**Strain along the line at right angles to a shortest lattice vector under uniaxial stress needed to reach a target electron affinity in WMoSe4 (single layer)**

For WMoSe4 (single layer), the question is which strain along the line at right angles to a shortest lattice vector under uniaxial stress gives an electron affinity of 3.66 eV, within 0.01 eV. Calculations with HSE06, run in VASP, are used to answer it. Before these calculations, the structures had been relaxed with another method, PBEsol. The runs were limited to 0, +1.2, +2.4 and +3.6 %, and any answer has to be chosen from among these settings.

A first calculation at 0 % yields 3.52 eV. Run one used an extreme setting and fell short of the target. With only one direction left to try, +1.2 % came next and gave 3.59 eV.

A linear estimate from the last two results puts the target near +2.4 %. We run the closest available setting, +2.4 %, and obtain 3.66 eV. That result is close enough to the target of 3.66 eV, and no further runs are needed.